This entry identifies which of 8 crystals of space group C2 has a band gap of 4.8 eV, within 0.2 eV. It calculates the band gap for one candidate at a time with PW91 in GPAW. A separate method, PBEsol, supplies the relaxed crystal structures used here. The following table lists the mean atomic mass of each candidate, which is already known.

\begin{tabular}{lr}
\hline
candidate & mean atomic mass (u) \\
\hline
Hf3Si3N8 & 52.3 \\
Ti2Si3Ge & 42.1 \\
Al2CdTe2Se2 & 82.8 \\
YScSi2O7 & 27.5 \\
Ge2Se3S & 69.0 \\
Si2GeO6 & 25.0 \\
ZrHfSe2S2 & 82.0 \\
Ge9Pb & 86.1 \\
\hline
\end{tabular}

For crystals of space group C2, earlier results link a higher mean atomic mass to a smaller band gap in most cases. The choice of the next candidate follows this trend. The first result, for Ge2Se3S, is 1.5 eV. Too low. A candidate with a lower mean atomic mass follows, namely Si2GeO6 at 25.0 u, and yields 4.8 eV. This matches the target of 4.8 eV, and the search ends after two runs.